For CoNi2PdSi8 (Cm), the aim is a lattice parameter a of 12.91 Å within 0.01 Å. The pressure is varied, and each setting is calculated with PET-OMat-S in UPET 0.3.1. The calculations are restricted to the following settings: 0, 1.5, 3 and 6 GPa.

A first calculation at 6 GPa gives a value of 12.74 Å. Because pressure usually shortens the lattice parameters, a result that is too low tells us which side of the range to try next. We therefore choose 3 GPa and obtain 12.82 Å. Drawing a straight line through the two most recent points gives roughly -0.4 GPa for the target. The closest setting we can use is 0 GPa, and it yields 12.91 Å. This lies within the tolerance, which completes the search.